To locate the biaxial strain in the (001) plane giving a mean nearest-neighbour distance of 2.2089 Å (within 0.0020 Å) for BaZr2PbO6 (Pmm2), a series of LAK calculations was run in VASP. The grid of settings comprised 0, +1, +2 and +3 % only.

At 0 %, the initial calculation yielded 2.1968 Å. The run so far had given a value that was too low. The next setting, +1 %, was taken on the side indicated because stretching a crystal usually moves its atoms apart. It yielded 2.2086 Å. The target was met at +1 %, where the calculation gave 2.2086 Å.